Candidates are 8 crystals that contain sulfur. Want effective hole mass at 0.64 mₑ, within 0.01 mₑ. GLLB-SC in GPAW, one at a time. Note on geometry. Relaxed earlier with PBEsol, a different method.

The table lists the band gap for each candidate. These values come from earlier calculations.

```
candidate,structure,band gap (eV)
MgPbSeS,R3m,1.573
Zn2CdS3,P3m1,2.853
ZnCd5SeS5,P2,2.289
ZnHgPbS3,P3m1,1.892
MgZnCd2TeS3,P1,2.808
Sr4Te3S,Pm-3m,3.572
SrS,rock salt,4.865
BaCSIN,P2_1/m,5.189
```

We pick using a trend seen before in crystals that contain sulfur. Those with a larger band gap mostly have a larger effective hole mass. The trend is not assumed beyond crystals that contain sulfur.

1. Run 1 is MgZnCd2TeS3. Its effective hole mass comes out at 0.46 mₑ.
2. This is below the target, so a crystal with a larger band gap is next: Sr4Te3S, with 3.572 eV. It gives 0.43 mₑ.
3. Sr4Te3S breaks the trend. Cannot rely on band gap alone. Search goes on. Under target, so larger band gap next. Candidate SrS, band gap 4.865 eV. Result: 0.64 mₑ.

This is the crystal we were looking for. The search ends.